Goal: among 10 crystals that contain selenium, one with a shear modulus of 17 GPa, within 1 GPa. Candidates run one by one with PET-MAD-S 1.6+D3(BJ) in UPET. Earlier calculations give the volume per atom of each candidate:

| candidate | structure | volume per atom (Å³) |
|---|---|---|
| HfSnSe2S2 | P-3m1 | 24.070 |
| Mo4Te3Se5 | P3m1 | 22.428 |
| Mg2Zn3SeS4 | R3m | 21.101 |
| ZnSe | R3m | 22.379 |
| Sb2SeSI2 | Pmc2_1 | 30.990 |
| ZrPtSn2Se8 | P2/m | 25.158 |
| BiSb3Te5Se | Cm | 32.488 |
| ZrHf3Se8 | P-1 | 25.175 |
| In8Te2Se5S | P3m1 | 30.441 |
| In6TeSe2S3 | Cm | 28.802 |

For crystals that contain selenium, earlier results link a larger volume per atom mostly to a lower shear modulus, which guides the next choice.

The first candidate, Sb2SeSI2, gives 10 GPa. The value lies below the target, and a candidate with a smaller volume per atom is taken: ZrPtSn2Se8 (25.158 Å³), which gives 17 GPa. This is the crystal sought, found after two runs.